We want the pressure at which AlGa3P4 (Amm2) has a lattice parameter c of 10.859 Å. A deviation of up to 0.010 Å is acceptable. The calculations use rSCAN in GPAW 26.7.0. Only the settings 0, 1.5, 3, 4.5 and 6 GPa are open to us.

We begin at 0 GPa. The result is 10.947 Å. At this point the value is too high. A known fact helps here: pressure usually shortens the lattice parameters. It points the search toward 1.5 GPa. The value for 1.5 GPa is 10.890 Å. Draw a straight line through the last two results. It meets the target near 2.3 GPa. We run the nearest setting, 3 GPa, and get 10.835 Å. No available setting meets the target of 10.859 Å. The neighbours 1.5 GPa and 3 GPa bracket it. Both results miss by more than the tolerance. The nearer one is 3 GPa, at 10.835 Å. Between the two, a straight line crosses the target near 2.3 GPa.

For reference, the next table gathers all of these runs in the order in which they were done.

| pressure (GPa) | c (Å) |
|---|---|
| 0 | 10.947 |
| 1.5 | 10.890 |
| 3 | 10.835 |